For AlGaPN (P3m1), the biaxial strain in the (0001) plane giving a mean nearest-neighbour distance of 2.052 Å, within 0.001 Å, was sought. The runs used PBE+D3(BJ) in VASP. Runs were available for -0.8, 0, +0.8 and +1.6 %, and only for these.

Starting at 0 %, the calculation returned 2.046 Å. The value so far was too low. Because stretching a crystal usually moves its atoms apart, the next run used +0.8 %, which gave 2.052 Å. The result lay within the tolerance of the target, so no further runs were made.